We seek the biaxial strain in the (110) plane at which RbCl (CsCl type) has a band gap of 5.03 eV, to within 0.01 eV. The band gap is calculated with PBEsol using Quantum ESPRESSO. Consider only -2.4, -1.2, 0, +1.2 and +2.4 %, since runs at any other setting are not possible here.

The run at 0 % returns 4.95 eV. Too low. To learn which way to move, a second run follows at -2.4 %, giving 5.03 eV. This lies within the tolerance, and the search ends.